**On the choice of biaxial strain in the (010) plane that gives Zr2TiPdSi4 (Pm) a desired mean nearest-neighbour distance**

This section follows a search for the biaxial strain in the (010) plane that gives Zr2TiPdSi4 (Pm) a mean nearest-neighbour distance of 2.495 Å, within 0.001 Å, the mean nearest-neighbour distance being calculated with PET-OMAD-S in UPET. It should be kept in mind that the available settings are restricted to -2.4, -1.2, 0, +1.2 and +2.4 %, and no calculation can be performed between or beyond them.

Starting at -1.2 %, one obtains 2.503 Å.

It is known that stretching a crystal usually moves its atoms apart. With the current value too high, this fixes the side on which the search must continue, and the run with -2.4 % returned 2.495 Å.

With this value inside the tolerance, the search comes to an end.